Locating a target volume per atom for CoPdSbAs (Pmm2) by scanning the biaxial strain in the (001) plane

This work finds, by r2SCAN calculations with VASP, the biaxial strain in the (001) plane for which the volume per atom of CoPdSbAs (Pmm2) equals 16.753 Å³ to within 0.030 Å³. We considered exclusively the values -2.4, -1.2, 0, +1.2 and +2.4 %.

The first run, at −1.2 %, gives 16.833 Å³. Physical reasoning sets the next step: stretching a crystal usually gives it more volume. As the value is too high, the search continues at −2.4 % and obtains 16.663 Å³. The search ends without a match. Results for −2.4 % and −1.2 %, which are adjacent settings, bracket the target of 16.753 Å³, but both fall outside the tolerance. Of the two, −1.2 % comes closest at 16.833 Å³. Linear interpolation places the target near −1.8 %.